### Strain along [100] under uniaxial stress and the band gap of GaInS3 (Cmc2_1): locating a target value

Find the strain along [100] under uniaxial stress for which the band gap of GaInS3 (Cmc2_1) equals 2.38 eV, within 0.01 eV. The calculations use r2SCAN+D3(BJ) and run in the unnamed code. The runs can be done at -3, -2, -1 and 0 %. No other settings are possible.

We start at 0 %. The result is 2.29 eV.

Since the first run sits at the end of the range and gives a value that is too low, only one direction is open. We try -2 %. This gives 2.38 eV.

This is within the tolerance, so the search ends.